This entry determines the biaxial strain in the (100) plane at which the density of WMoSi3Ge (Amm2) reaches 8.47 g/cm³, within 0.01 g/cm³, using PET-OMat-S calculations in UPET 0.3.1. Runs exist for -0.5, 0, +0.5 and +1 % only.

The search begins at 0 %, with a result of 8.61 g/cm³. So far the result is too high, and stretching a crystal usually lowers its density. The search therefore moves to +1 %, which gives 8.47 g/cm³. Here the result is close enough to 8.47 g/cm³ to fall within the tolerance, which ends the search.